### Tuning the lattice parameter a of Si (diamond) through the share of Si replaced by Ge

The aim of this part of the work was to locate the share of Si replaced by Ge for which the lattice parameter a of Si (diamond) equals 5.73 Å within a tolerance of 0.01 Å. The calculations were carried out with PBE in GPAW. Since runs are possible only at 0, 12.5, 50, 87.5 and 100 %, the answer is restricted to these values.

The first calculation, at 12.5 %, gives 5.51 Å.

As this falls short of the target and the direction of the dependence was not yet known, we made a second run at 87.5 % and obtained 5.73 Å.

This is close enough to the target of 5.73 Å to fall within the tolerance, which ended the search.